Problem: find the strain along [111] under uniaxial stress for which the density of TaC (rock salt) equals 14.174 g/cm³ within a tolerance of 0.010 g/cm³. Calculations use r2SCAN in VASP. Consider only -1.5, 0, +1.5 and +3 %, since runs at any other setting are not possible here.

The first run, at 0 %, gives 14.368 g/cm³.
The current result is too high. It is known that stretching a crystal usually lowers its density. The search therefore moves to +3 %, which gives 14.171 g/cm³.
The result is within the tolerance of the target value, so no further run is needed. The search took two runs.